This search concerns Rh (fcc). We want its density to come to 12.355 g/cm³, within 0.020 g/cm³, by choosing the biaxial strain in the (001) plane. Each setting is calculated with r2SCAN in the unnamed code. Only a fixed set of settings is available. These are -1.6, -0.8, 0, +0.8 and +1.6 %.

We begin with 0 %. This gives 12.460 g/cm³.

The last result was too high. The next step follows from the fact that stretching a crystal usually lowers its density. We therefore try +0.8 %. The run gives 12.349 g/cm³.

The result agrees with 12.355 g/cm³ within the tolerance. The search ends after two runs.

An interpolation between the runs puts exactly 12.355 g/cm³ at about +0.757 %.